Cu5AuSn2 (Amm2): volume per atom as controlled by biaxial strain in the (001) plane

Target: a volume per atom of 14.63 Å³ ± 0.01 Å³ for Cu5AuSn2 (Amm2). The setting varied is biaxial strain in the (001) plane, and each run is a PBEsol calculation in VASP 6.6.1. The available settings are limited to -2.25, -1.5, -0.75 and 0 %.

At 0 %, the starting point, the result is 14.76 Å³. It is known that stretching a crystal usually gives it more volume. As the value at this point was too high, −0.75 % was chosen next and returned 14.69 Å³. The last two runs, joined by a straight line, point to about −1.39 %. Taking the nearest available setting, −1.5 %, gives 14.63 Å³. As this is close enough to the target of 14.63 Å³, no further runs were needed.